The question addressed here is which of 12 crystals of space group F-43m has a mean nearest-neighbour distance of 2.558 Å, within 0.030 Å. The mean nearest-neighbour distance is calculated with r2SCAN in VASP, one candidate at a time. For all candidates, the mean atomic mass is available beforehand. The values are as follows.

| candidate | mean atomic mass (u) |
|---|---|
| Mn2AlCo | 48.9 |
| SrCaZrSnO6 | 43.4 |
| KSrNbWO6 | 49.9 |
| MgCr4CoO8 | 29.9 |
| LiZrAlPd | 57.9 |
| NaHfTiBiO6 | 55.4 |
| LiZnAuSn | 97.0 |
| NaLaHfNbO6 | 52.9 |
| CsRbPtCl6 | 69.6 |
| KBH4 | 9.0 |
| Li2GaPt | 69.7 |
| NaLaHfSnO6 | 55.5 |

The choice is guided by earlier results for crystals of space group F-43m, in which those with a higher mean atomic mass mostly also have a larger mean nearest-neighbour distance. Starting with KBH4, the calculation gives a mean nearest-neighbour distance of 1.484 Å. With the value too low, Li2GaPt is chosen next for its higher mean atomic mass of 69.7 u. Its result is 2.603 Å. A straight line through the last two results puts the target at a mean atomic mass of about 67.3 u. Of the remaining candidates, CsRbPtCl6 comes nearest (69.6 u), and it gives 2.617 Å. The result for CsRbPtCl6 moved away from the target, contrary to the rule of thumb, so the mean atomic mass is evidently not the only factor. The search continues. Since the value is too high, a candidate with a lower mean atomic mass follows, namely LiZrAlPd with 57.9 u. The calculation gives 2.744 Å. Against the rule of thumb, LiZrAlPd lies further from the target than the previous candidate. The mean atomic mass alone therefore does not determine the result, and the search proceeds. With the value too high, Mn2AlCo is chosen next for its lower mean atomic mass of 48.9 u. Its result is 2.558 Å. This crystal is the one looked for, and no further candidates need to be examined.